Task: find the pressure at which the lattice parameter b of BiSbTe3 (P2/m) reaches 4.338 Å, within 0.002 Å. Each trial is an r2SCAN+D4 calculation in VASP 6.6.1. Keep in mind that calculations are possible at 0, 0.5, 1 and 1.5 GPa only.

Starting at 1 GPa, the result is 4.314 Å. So far the result is too low, and it is known that pressure usually shortens the lattice parameters. The search therefore continues with 0.5 GPa and obtains 4.327 Å.

A straight line through the last two runs reaches the target at about 0.08 GPa. The nearest available setting is 0 GPa, which gives 4.339 Å. This result lies within the tolerance, and the search ends here.